For SnAs (rock salt), the mean nearest-neighbour distance depends on the pressure. The search seeks a mean nearest-neighbour distance of 2.831 Å, within 0.002 Å. The calculations use MACE with MACE-MPA-0. The possible settings are 0, 1, 2, 3 and 4 GPa. Values between them were not calculated.

The search starts at 0 GPa. This gives 2.880 Å. The last result was too high. In general, pressure usually brings the atoms closer together. This led to 2 GPa as the next setting, with a result of 2.854 Å. A straight line through the last two runs reaches the target at about 3.8 GPa. The nearest available setting is 4 GPa. It gives 2.832 Å. This is within the tolerance, and the search ended.